# Selecting crystals that contain indium by effective electron mass

Among 17 crystals that contain indium, one with an effective electron mass of 0.19 mₑ within 0.02 mₑ is sought. r2SCAN calculations in GPAW treat one candidate at a time. For each candidate, the band gap is known from earlier calculations:

| candidate | structure | band gap (eV) |
|---|---|---|
| YInF6 | P4/mmm | 5.4 |
| In2BN3 | P6_3mc | 0.7 |
| YInN2 | C2/m | 1.7 |
| InAgBr4 | P2_1/c | 1.0 |
| AlIn3Sb2P2 | Amm2 | 0.4 |
| MgAlInO4 | R3m | 3.3 |
| AlInB2N4 | Cm | 1.4 |
| AlGaIn2Sb4 | I-42m | 0.6 |
| Ga2In2Te3Se | Fmm2 | 0.4 |
| AlInCu2O4 | P2/m | 1.4 |
| Sc4AlIn3N8 | Pm | 1.6 |
| BeIn2P2S | P-6m2 | 0.5 |
| RbIn2AgBr8 | P-1 | 1.3 |
| Al3InAg4Te8 | C2 | 1.3 |
| AlGaIn2Sb2As2 | P-4m2 | 0.4 |
| YAlIn2N4 | Pmm2 | 0.7 |
| Sr2VInO6 | Fm-3m | 2.0 |

The candidates are crystals that contain indium. Earlier results for crystals that contain indium indicate that a larger band gap mostly comes with a larger effective electron mass, and this guides which candidate is tried.

A first calculation for Sr2VInO6 yields 2.34 mₑ. Above target, so a smaller band gap is needed. Ga2In2Te3Se, at 0.4 eV, gives 0.20 mₑ. The value lies within the tolerance, so this crystal is the answer to the search.